## Matching a required maximum zone-centre phonon frequency without LO shift among crystals with the cubic perovskite structure

Among 15 crystals with the cubic perovskite structure, which one reaches a maximum zone-centre phonon frequency without LO shift of 244.2 cm⁻¹ within 30.0 cm⁻¹? PBE calculations in Quantum ESPRESSO test one candidate at a time.

The following table lists the volume per atom for every candidate, taken from earlier calculations.

| candidate | volume per atom (Å³) |
|---|---|
| KZnF3 | 14.008 |
| SrRuO3 | 12.474 |
| YAlO3 | 10.272 |
| TiGeO3 | 11.661 |
| CsHgCl3 | 31.510 |
| CsPbI3 | 52.391 |
| KMgCl3 | 25.248 |
| TlPbI3 | 50.900 |
| KMgH3 | 12.956 |
| NaMnF3 | 14.731 |
| SrPbO3 | 15.722 |
| RbMgF3 | 14.084 |
| CaZrO3 | 14.120 |
| CsCaF3 | 19.187 |
| SrZrO3 | 14.494 |

Earlier results for crystals with the cubic perovskite structure show that those with a larger volume per atom mostly have a lower maximum zone-centre phonon frequency without LO shift. This guides the choice among the candidates.

The first candidate is RbMgF3, with a maximum zone-centre phonon frequency without LO shift of 362.6 cm⁻¹. The value is too high. With a larger volume per atom of 19.187 Å³, CsCaF3 is next and gives 325.5 cm⁻¹. Drawing a straight line through the last two results gives a volume per atom of about 30.370 Å³. CsHgCl3, with 31.510 Å³, lies nearest and yields 190.4 cm⁻¹. The last two results, joined by a straight line, call for a volume per atom near 26.603 Å³. Among those left, KMgCl3 (25.248 Å³) is closest. It gives 262.4 cm⁻¹. Its result meets the target of 244.2 cm⁻¹ within the tolerance, and the search among the crystals ends.